The question is which strain along [11-20] under uniaxial stress brings the volume per atom of In2AsP (R3m) to 28.42 Å³, within 0.01 Å³. Runs with MACE-MPA-0 in MACE 0.3.16 are used to find it. Runs could be carried out at 0, +1, +2 and +3 % and at no other setting.

The first run, at 0 %, gives 28.14 Å³. The value obtained so far was too low. It is known that stretching a crystal usually gives it more volume. The next run therefore used +1 %, on the side this points to. It gave 28.24 Å³. Following a straight line through the two latest results, the target should lie near +2.8 %. The run is made at +3 % and yields 28.43 Å³. This result lies within the tolerance, so the search ends here.